## Matching a wanted mean nearest-neighbour distance within crystals that contain selenium

Which of 13 crystals that contain selenium has a mean nearest-neighbour distance of 2.681 Å, within 0.030 Å? We calculate the mean nearest-neighbour distance one candidate at a time with r2SCAN in the unnamed code.

For each candidate, the mean atomic mass is already available, as shown in the following table.

```
candidate	structure	mean atomic mass (u)
HfSiSe	P4/nmm	95.2
Mg2CdWSe6	Imm2	81.9
NbSe	NiAs type	85.9
Au2HgSiSe4	I-42m	117.3
HfGeSe	P4/nmm	110.0
Cd3PbSe4	Pm-3m	107.5
Cd5TeSeS3	R3m	86.5
ScGeSbSe4	I-4m2	79.3
W3SeO12	Pmm2	51.4
K2Na2H4Se3S	Cm	33.1
Mg2Zn2CdSe5	I-4m2	68.7
Hg6TeSe3S2	P3m1	136.0
Sc2SeC	R3m	45.2
```

Previous results for crystals that contain selenium suggest that their mean nearest-neighbour distance mostly rises with the mean atomic mass, being larger where the mean atomic mass is higher. This relation guided which candidates were tried. Starting with Cd5TeSeS3, the calculated mean nearest-neighbour distance is 2.590 Å. With the result too low, the search moves to Cd3PbSe4, whose mean atomic mass of 107.5 u is higher, and obtains 2.908 Å. Following a linear estimate of about 92.5 u for the mean atomic mass, we choose HfSiSe, the closest remaining candidate at 95.2 u, and obtain 2.683 Å. Its value matches the target of 2.681 Å within the tolerance, so this crystal is the one the search was looking for.